Runs with PBE in VASP 6.6.1 were made to find the biaxial strain in the (010) plane at which Zn2As2O7 (C2/m) had a density of 4.632 g/cm³, within 0.010 g/cm³. The set of settings at which runs could be made was restricted to -2.4, -1.2, 0, +1.2 and +2.4 %.

The first run, at 0 %, gave 4.740 g/cm³. Because stretching a crystal usually lowers its density, a result that was too high indicated which side to search next. The workflow ran +2.4 % and obtained 4.637 g/cm³. This met the tolerance, and no further runs were needed. In total, two runs were made.